Finding the biaxial strain in the (100) plane that gives Ga3AsP2O12 (C2) the wanted density

The aim is to find the biaxial strain in the (100) plane at which Ga3AsP2O12 (C2) has a density of 3.75 g/cm³, to within 0.01 g/cm³. Each run uses PBEsol in VASP. No setting other than -0.8, 0, +0.8 and +1.6 % is available for a run.

The first run, at -0.8 %, gives 3.78 g/cm³. The value so far is too high. Since stretching a crystal usually lowers its density, the next setting is 0 %. It gives 3.74 g/cm³. This meets the tolerance. The search is complete. An interpolation between the runs places the exact value of 3.75 g/cm³ near -0.200 %.